Among 13 crystals that contain aluminium, which has a band gap of 2.03 eV, within 0.20 eV? To find out, we calculated the band gap of one candidate at a time with vdW-DF in SIESTA. The mean atomic mass of every candidate is known in advance and is listed below.

```
candidate          structure  mean atomic mass (u)
NbAlO4                 P-4m2                 30.65
AlGaIn2Sb4              Fmm2                101.67
TaAl3Ni2              P4/mmm                 63.21
Al2AsP                Pmc2_1                 39.96
Al2O3                    R3m                 20.39
AlCuO2              P6_3/mmc                 30.63
ScAl3O6                   R3                 22.19
LaAlO3                I4/mcm                 42.78
Al2CuAg                   Cm                 56.34
LaAlO3      cubic perovskite                 42.78
Sc3AlInN5                 Cm                 34.67
TaAl3                 I4/mmm                 65.47
AlInO3                  Imma                 37.96
```

In earlier results for crystals that contain aluminium, the mean atomic mass and the band gap mostly move in opposite directions, so that a higher mean atomic mass goes with a smaller band gap. We use this to pick candidates.

A first calculation for Sc3AlInN5 gives 1.29 eV. This is too low, so the next candidate should have a lower mean atomic mass. We chose ScAl3O6, with a mean atomic mass of 22.19 u, which gives 5.03 eV. The linear estimate based on the last two results is a mean atomic mass of about 32.20 u. We therefore calculated NbAlO4, whose mean atomic mass of 30.65 u is the closest among those left, and obtained 2.04 eV. With this result, the crystal is identified after three runs.